### Selecting among crystals that contain copper by formation energy

Calculations with SevenNet-l3i5 in SevenNet 0.13.0 are used to search 10 crystals that contain copper for one with a formation energy of -0.16 eV/atom, within 0.04 eV/atom. Only one candidate is calculated at a time.

Earlier calculations give the mean nearest-neighbour distance of the candidates, which is tabulated below.

| candidate | mean nearest-neighbour distance (Å) |
|---|---|
| Al4CuRu (P2_1/m) | 2.524 |
| MgCuF4 (Cmmm) | 1.981 |
| AlCuRu2 (I-4m2) | 2.670 |
| Fe2CoCu (Pmmm) | 2.499 |
| NaLiCu2O4 (P-1) | 1.949 |
| CuCl (wurtzite) | 2.328 |
| CuF (wurtzite) | 1.927 |
| CuAgSn3 (P3m1) | 2.797 |
| Al6Ni5Cu (Cmmm) | 2.488 |
| NaCuO (P4/mmm) | 2.023 |

The selection is guided by earlier results for crystals that contain copper, in which a larger mean nearest-neighbour distance mostly accompanies a higher formation energy. The first candidate is NaCuO, and its formation energy is found to be -0.92 eV/atom. The value lies below the target. A candidate with a larger mean nearest-neighbour distance is therefore needed, and Al6Ni5Cu, with 2.488 Å, is calculated, giving -0.61 eV/atom. As the result is too low, AlCuRu2 is taken next, its mean nearest-neighbour distance of 2.670 Å being larger. The calculation gives -0.14 eV/atom. Since the target of -0.16 eV/atom is met within the tolerance, this crystal is taken as the answer.